Locating the strain along [010] under uniaxial stress that yields a desired mean nearest-neighbour distance for YSc2Al2InN6 (C2)

Using GPAW with PBE, we search for the strain along [010] under uniaxial stress that brings the mean nearest-neighbour distance of YSc2Al2InN6 (C2) to 2.1477 Å within 0.0009 Å. Runs can be carried out only at -1.6, -0.8, 0, +0.8 and +1.6 %, with no intermediate settings.

Starting from 0 %, the calculation gives 2.1410 Å. The value obtained so far is too low. It is known that stretching a crystal usually moves its atoms apart, so the search moves to +0.8 % and obtains 2.1449 Å.

Drawing a straight line through the last two results points to about +1.37 %. The run at +1.6 %, closest to this, gives 2.1482 Å. The result is close enough to the target of 2.1477 Å, so no further runs are needed.